**Setting the volume per atom of Zn4CdO5 (Cm) by share of Zn replaced by Mg**

This memo tracks a search on Zn4CdO5 (Cm). The share of Zn replaced by Mg is varied until the volume per atom is 13.208 Å³ within 0.005 Å³. All runs use SevenNet-0 in SevenNet. Runs are possible at 0, 25, 50, 75 and 100 % only.

Run 1 at 0 % gives 13.222 Å³. Run one was made at an extreme setting and came out too high. That leaves settings on one side only. 25 % is next, with a result of 13.198 Å³. The search ends without a match. 0 % and 25 % are neighbours, and their results bracket 13.208 Å³. Both miss the tolerance. The closest is 25 % at 13.198 Å³. Linear interpolation puts the target near 15 %.